Finding the biaxial strain in the (001) plane that gives Si2GeSn (P-4m2) a chosen maximum zone-centre phonon frequency without LO shift

In this search, the setting that changes is the biaxial strain in the (001) plane, and the goal is a maximum zone-centre phonon frequency without LO shift of 357 cm⁻¹ for Si2GeSn (P-4m2), within 1 cm⁻¹. All runs use GFN1-xTB in tblite 0.8.0. Only the following settings can be computed: -1.2, 0, +1.2 and +2.4 %.

At 0 %, the starting point, the result is 351 cm⁻¹. The value is below the target, but from one run we cannot yet tell which way the setting should change. A second run at -1.2 % gives 357 cm⁻¹. This result is within the tolerance, which brings the search to an end.